At which biaxial strain in the (001) plane does the minimum direct gap of HfO2 (Pca2_1) reach 4.546 eV, within 0.006 eV? Calculations with PBE in SIESTA answer this. At settings other than -2, -1, 0, +1 and +2 %, no runs can be done.

First run: +2 %, giving 4.560 eV. Starting from an extreme setting gave a value that was too high. That leaves settings on one side only, and 0 % comes next, with a result of 4.510 eV. From the last two results, a straight line suggests roughly +1.4 %. The nearest choice is +1 %, which gives 4.531 eV. Between +1 % and +2 % lies the target, 4.546 eV, but neither of these neighbouring settings comes within the tolerance. +2 % gives the closest result, 4.560 eV. Interpolating linearly between the two results gives an estimate of about +1.5 %.